# GaAlP2 (P3m1): adjusting strain along [0001] under uniaxial stress to reach a given uniaxial stress

The aim is to find the strain along [0001] under uniaxial stress at which GaAlP2 (P3m1) has a uniaxial stress of 1.78 GPa to within 0.30 GPa, using PBEsol in VASP 6.6.1. Only -2, -1, +1 and +2 % can be used as settings for the runs.

The run at −1 % comes out at −1.66 GPa.
Because more stretching needs more tensile stress, a result that is too low calls for a move towards +1 %. That run gives 1.64 GPa.
This is close enough to 1.78 GPa, and the search ends after two runs.